The candidates are 12 crystals that contain germanium. The goal is a minimum direct gap of 2.7 eV, within 0.2 eV. We calculate the minimum direct gap of one candidate after another, with HSE06 in VASP 6.6.1. The crystal structures were relaxed beforehand with a different method, PBE.

For every candidate, the mean atomic mass is already available:

| candidate | structure | mean atomic mass (u) |
|---|---|---|
| HfSi2Ge3 | P3m1 | 75 |
| ZrHfGe2O8 | C222 | 45 |
| HfSiGe4N8 | C2/m | 44 |
| HfTi2GeO8 | P422 | 40 |
| Si5GeN8 | Pm | 23 |
| TiGe3O8 | Pmmm | 33 |
| Si3GeSn2 | P3m1 | 66 |
| TiGe2SnO6 | P4/mmm | 41 |
| GeSe2 | I-42d | 77 |
| SiGeO4 | P2_1/c | 27 |
| GeSn3O8 | Cmmm | 46 |
| ZnIn6GeN8 | P3m1 | 59 |

We choose by mean atomic mass. For crystals that contain germanium, a higher mean atomic mass has mostly gone with a smaller minimum direct gap. First candidate: HfTi2GeO8. Result: 1.7 eV. The result is below the target. We pick a crystal with a lower mean atomic mass. This is SiGeO4, at 27 u. It gives 4.5 eV. A straight line through the last two results puts the target at a mean atomic mass of about 35 u. Of those left, TiGe3O8 comes nearest, with 33 u. It gives 2.8 eV. This is the crystal we were looking for.